### Strain along [0001] under uniaxial stress needed for a given volume per atom in YAlO3 (R-3c)

We search for the strain along [0001] under uniaxial stress that brings the volume per atom of YAlO3 (R-3c) to 10.32 Å³. The tolerance is 0.01 Å³. All runs use PBE in GPAW 26.7.0. We can run at -3.6, -2.4, -1.2 and 0 %. No other settings are possible.

At 0 %, the first run yields 10.40 Å³.

The current value is too high. The next setting follows from physics, because stretching a crystal usually gives it more volume. We choose -1.2 %. It yields 10.32 Å³. The tolerance is met, so the search ends. It took two runs in total.